The task: find the biaxial strain in the (0001) plane at which the volume per atom of Fe3GeSn (R3m) comes to 14.649 Å³, within 0.020 Å³. The runs use PBE in the unnamed plane-wave code. Only a limited set of settings is available. It consists of -2.25, -1.5, -0.75 and 0 %.

The search begins at 0 %, with a result of 14.982 Å³. Our value is too high. Because stretching a crystal usually gives it more volume, the search moves toward -0.75 %. That run gives 14.824 Å³. The linear estimate from the last two runs is -1.58 %. Nearest to that is -1.5 %, which gives 14.663 Å³. That is close enough to 14.649 Å³. The search stops after three runs.